# Minimum direct gap across crystals of three elements

Among 15 crystals of three elements, I searched for one with a minimum direct gap of 0.8 eV, within 0.1 eV. The calculations used PBE in VASP, one candidate per run. I looked up the mean nearest-neighbour distance for each candidate in earlier calculations. The table below lists them.

| candidate | structure | mean nearest-neighbour distance (Å) |
|---|---|---|
| Ce3TiO8 | P4/mmm | 2.2864 |
| CaMgTe4 | P2_1/c | 2.8867 |
| LiAgF2 | P3m1 | 1.9528 |
| GaBiO3 | C2/m | 2.0520 |
| Na3WN3 | Cc | 2.1084 |
| Ag3PS3 | R3c | 2.2818 |
| HfSnO3 | cubic perovskite | 2.2387 |
| HfSn3F10 | Pmmm | 2.3325 |
| La4Si3O12 | R-3 | 1.9234 |
| Pb8Te7Se | C2/m | 3.2341 |
| Al2Ga3As5 | I-4m2 | 2.4853 |
| ScHF2 | P4/mmm | 1.9927 |
| NbVO5 | Cc | 1.7846 |
| AgBiO2 | P6_3/mmc | 2.1584 |
| K2PdCl4 | P4/mmm | 2.6046 |

I went by a trend seen in earlier results for crystals of three elements. Those with a larger mean nearest-neighbour distance mostly have a smaller minimum direct gap. The first candidate is HfSnO3. Its minimum direct gap comes out as 1.8 eV. That is too high. So the next candidate has a larger mean nearest-neighbour distance: K2PdCl4, at 2.6046 Å. It gives 1.5 eV. The result is above the target. I moved to a crystal with a larger mean nearest-neighbour distance, CaMgTe4 with 2.8867 Å. It comes out at 1.5 eV. Too high, so I picked Pb8Te7Se, whose mean nearest-neighbour distance is larger at 3.2341 Å. Its result is 0.8 eV. That matches the target of 0.8 eV. The search ends with this crystal, after four runs.